Calculations with PBEsol in the unnamed code are used to find which of 10 crystals that contain silver reaches a bulk modulus of 256 GPa, within 7 GPa. We go through the candidates one by one.

Earlier calculations provide a useful starting point. The table lists the formation energy of every candidate.

```
candidate     structure  formation energy (eV/atom)
ScAlCuAgS4          I-4                      -0.970
YAgSn             P-62m                      -0.667
ZnCuAgGeS4          I-4                      -0.427
ZnAg3Pt4         I4/mmm                      -0.070
AgMo3             Pm-3n                       0.366
CuAgSb2           P-3m1                       0.040
Co2AgW           P4/mmm                       0.433
ZrAg               R-3m                       0.059
ZnAg2GeTe4          I-4                      -0.123
Cu3AgGe4P4S4        R3m                      -0.210
```

In earlier results for crystals that contain silver, crystals with a higher formation energy mostly show a higher bulk modulus. The choice of candidate follows this trend.

The search opens with AgMo3, whose bulk modulus turns out to be 246 GPa. The value is below the target. We therefore choose Co2AgW, which has a higher formation energy of 0.433 eV/atom, and obtain 252 GPa. That value is near enough to the target, and we stop here with this crystal.